My aim was a crystal with a lattice parameter c of 8.727 Å, within 0.040 Å, chosen from 9 crystals of space group P3m1 that contain rhodium. I calculated each candidate's lattice parameter c in turn with PBE in Quantum ESPRESSO.

Each candidate's mean atomic mass was available before the search:

| candidate | mean atomic mass (u) |
|---|---|
| NiPt2Rh | 137.94 |
| Cu2AgRh | 84.47 |
| Al2NiRh | 53.89 |
| AgRhIr2 | 148.81 |
| FeNi2Rh | 69.04 |
| NiRhRu2 | 90.94 |
| Co2AgRh | 82.16 |
| AgRhRu2 | 103.23 |
| Co2NiRh | 69.87 |

In earlier results for crystals of space group P3m1 that contain rhodium, a higher mean atomic mass is mostly paired with a larger lattice parameter c. I used that pattern to decide which candidate to try.

I started with FeNi2Rh, which gives 8.275 Å. The value is too low, so the next candidate has a higher mean atomic mass: AgRhRu2, at 103.23 u, giving 9.139 Å. Drawing a straight line through the last two results, I expect the target near a mean atomic mass of 86.93 u. The closest candidate left is Cu2AgRh, at 84.47 u, which gives 8.838 Å. Fitting a straight line to the last two results suggests a mean atomic mass of about 77.55 u. The nearest remaining candidate, Co2AgRh with 82.16 u, gives 8.704 Å. That value is what I was looking for, so the search ends with this crystal.